**The biaxial strain in the (11-20) plane at which Zn2TeS (P3m1) reaches a chosen mean nearest-neighbour distance**

The task is to find the biaxial strain in the (11-20) plane at which the mean nearest-neighbour distance of Zn2TeS (P3m1) reaches 2.390 Å, within 0.001 Å. We answer it with PBE+D3(BJ) calculations in GPAW 26.7.0. Calculations are available only at -2.25, -1.5, -0.75 and 0 %, so the answer has to be chosen from among these settings.

At 0 %, the first run gives a value of 2.409 Å. As the value we have is too high, we use the fact that stretching a crystal usually moves its atoms apart to decide where to go next. This points to −0.75 %, for which the calculation gives 2.399 Å.

The linear estimate from the last two runs is about −1.43 %, so the next run is at the nearest available setting, −1.5 %. It gives 2.390 Å. The result agrees with 2.390 Å to within the tolerance, and no further runs are needed.